### Screening crystals of space group P-4m2 that contain oxygen for a target mean nearest-neighbour distance

Which of 12 crystals of space group P-4m2 that contain oxygen has a mean nearest-neighbour distance of 1.9686 Å, to within 0.0060 Å? To answer this, candidates are calculated one after another with MACE-MPA-0, using MACE 0.3.16. The table below gives the known mean atomic mass for every candidate.

```
candidate  mean atomic mass (u)
TiNbO4                     34.1
BiSbO4                     65.8
HfTi2NbO8                  41.3
ZrSnO4                     45.7
Hf3WO8                     70.6
ZrSiO4                     30.6
HfMo2SnO8                  51.4
Hf2TiNbO8                  52.1
ZrGeO4                     38.0
ZrHfTa2O8                  63.3
ZrHf2NbO8                  55.8
Zr2HfGeO8                  46.8
```

The choice among the candidates draws on earlier results for crystals of space group P-4m2 that contain oxygen, in which those with a higher mean atomic mass mostly also have a larger mean nearest-neighbour distance.

The search started from ZrSiO4, for which the calculated mean nearest-neighbour distance is 1.8860 Å.

As the value is too low, the search moved to a higher mean atomic mass, taking HfTi2NbO8 (41.3 u). The outcome was 1.9687 Å.

This crystal meets the requirement, and the search is accordingly closed.